Using PBEsol in the unnamed plane-wave code, we calculate the formation energy of 10 crystals that contain titanium one at a time until one reaches -0.776 eV/atom, within 0.100 eV/atom. Previous calculations supply the mean nearest-neighbour distance for all candidates, which the table shows.

| candidate | structure | mean nearest-neighbour distance (Å) |
|---|---|---|
| Ti3CdC | Pm-3m | 2.27 |
| BaHfTi2O7 | Imma | 2.01 |
| ZrTi2VN2 | Amm2 | 2.05 |
| Ti2InC | P6_3/mmc | 2.33 |
| TiTa3C4 | P4/mmm | 2.17 |
| Ba2SrTi3O9 | P4/mmm | 2.13 |
| HfTi3Si4 | Pmmm | 2.62 |
| Sr2ZrTiO6 | Amm2 | 2.06 |
| LiTiSnBiO6 | R3 | 2.02 |
| Ti3SiO8 | C2 | 1.73 |

Earlier results on crystals that contain titanium point to a trend: where the mean nearest-neighbour distance is larger, the formation energy is mostly higher. This trend guides the choice. For Ti3SiO8, our first candidate, the formation energy is -2.972 eV/atom. Since the value lies below the target, we move to a larger mean nearest-neighbour distance and take TiTa3C4, at 2.17 Å. It yields -0.782 eV/atom. The result lies within the tolerance of the target, which makes this the crystal we seek.